We search among 11 crystals that contain silver for one with a bulk modulus of 57.5 GPa within 4.0 GPa, computing one candidate at a time with PET-OMAD-S in UPET.

The following table gives the volume per atom of the candidates, as obtained in earlier calculations.

| candidate | structure | volume per atom (Å³) |
|---|---|---|
| TlCd2AgSe4 | I-42m | 28.258 |
| AlAgSeS | P-4 | 22.304 |
| Ag4Au | R-3m | 16.657 |
| In3Ag3TeSe5 | Cm | 22.433 |
| TiAlAgIr | F-43m | 14.918 |
| SrAg | P4/mmm | 28.352 |
| MgZnAg2 | Heusler | 16.196 |
| Hf4ZnAl4Ga2Ag | P-1 | 16.685 |
| AgTe3 | Im-3m | 27.369 |
| AlAgSe2 | I-42d | 24.073 |
| Cu2AgAu | P4/mmm | 14.082 |

Among crystals that contain silver, a larger volume per atom has mostly gone together with a lower bulk modulus in earlier results, and the search makes use of this. We begin with Cu2AgAu and find 143.0 GPa. The result lies above the target. We move to a larger volume per atom and choose In3Ag3TeSe5 (22.433 Å³), which yields 62.2 GPa. Since the result is too high, we go to a larger volume per atom: AlAgSe2, at 24.073 Å³, gives 59.2 GPa. The value meets the target of 57.5 GPa within the tolerance, so this crystal is the one we want.